The aim is to find the biaxial strain in the (0001) plane at which GaAs (wurtzite) has a mean nearest-neighbour distance of 2.469 Å, to within 0.001 Å. Each run uses r2SCAN in the unnamed code. Calculations are available only at -2.4, -1.2, 0, +1.2 and +2.4 %.

The search begins at 0 %, which gives 2.451 Å. It is established that stretching a crystal usually moves its atoms apart. With the value so far too low, the search continues at +2.4 %. The result is 2.469 Å. This meets the tolerance. The search is complete.